For Bi2Te3 (tetradymite), we vary the uniaxial strain along y and calculate the volume per atom with r2SCAN+rVV10 in the unnamed plane-wave code until it meets 35.8 Å³, within 0.1 Å³. Our setup supports runs at -3.61, 0, +2.11 and +3.43 % only.

The search begins at 0 %, with a result of 35.0 Å³.

The value so far is too low. Since stretching a crystal usually gives it more volume, the search moves to +3.43 %, which gives 36.2 Å³.

From a linear estimate on the last two points, the target lies at about +2.3 %. The run at the nearest setting, +2.11 %, gives 35.8 Å³.

The result matches the target of 35.8 Å³ within the tolerance, and the search stops after three runs.